# SiGe4 (Imma): adjusting the biaxial strain in the (010) plane to set the volume per atom

The task is to find the biaxial strain in the (010) plane that gives SiGe4 (Imma) a volume per atom of 21.21 Å³ within 0.05 Å³. Each run is a PBEsol calculation in Quantum ESPRESSO. The set of possible settings is fixed: -3, -2, -1 and 0 %.

The first run is at 0 % and gives 22.15 Å³. So far the value is too high. The next setting follows from the fact that stretching a crystal usually gives it more volume, which points to −2 %. Its result is 21.49 Å³. A linear estimate from the last two points puts the target near −2.8 %. The closest setting that can be run is −3 %, and it gives 21.21 Å³. This is close enough to 21.21 Å³, and the search ends after three runs.